In this exercise, the electron affinity of 11 films with (010) faces is calculated candidate by candidate with revPBE in GPAW, until one is found at 3.894 eV within 0.090 eV. The crystal structures used here had previously been relaxed with PBEsol.

We begin from the values of band gap found in earlier calculations, which are given for each candidate in the table.

<table>
<tr><th>candidate</th><th>crystal structure</th><th>film</th><th>band gap (eV)</th></tr>
<tr><td>Li2AgCl3(010)</td><td>Immm</td><td>13.1 Å</td><td>3.0</td></tr>
<tr><td>AlGa3As2P2(010)</td><td>Cm</td><td>5.9 Å</td><td>0.3</td></tr>
<tr><td>Na2CdSnSe4(010)</td><td>C2/m</td><td>9.9 Å</td><td>0.5</td></tr>
<tr><td>ZrHfO4(010)</td><td>Pmmn</td><td>3.6 Å</td><td>3.7</td></tr>
<tr><td>SiO2(010)</td><td>Pna2_1</td><td>10.6 Å</td><td>4.0</td></tr>
<tr><td>MgZn2O3(010)</td><td>Imm2</td><td>19.4 Å</td><td>1.6</td></tr>
<tr><td>GaIn2AsP2(010)</td><td>Imm2</td><td>8.2 Å</td><td>1.1</td></tr>
<tr><td>Al3As2P(010)</td><td>Cc</td><td>6.0 Å</td><td>0.2</td></tr>
<tr><td>Li2PdO2(010)</td><td>Immm</td><td>7.6 Å</td><td>1.1</td></tr>
<tr><td>Ga5As3P2(010)</td><td>Cm</td><td>5.9 Å</td><td>0.3</td></tr>
<tr><td>Si2GeN4(010)</td><td>P2_1/m</td><td>5.9 Å</td><td>1.7</td></tr>
</table>

Since earlier results for films with (010) faces show that a larger band gap mostly accompanies a smaller electron affinity, we let the band gap guide the choice.

For ZrHfO4(010), the first candidate, the electron affinity is found to be 2.227 eV.

This is too low, so a crystal with a smaller band gap is taken next: GaIn2AsP2(010), with a band gap of 1.1 eV. It gives 3.837 eV.

This meets the requirement, and the search is complete after two runs.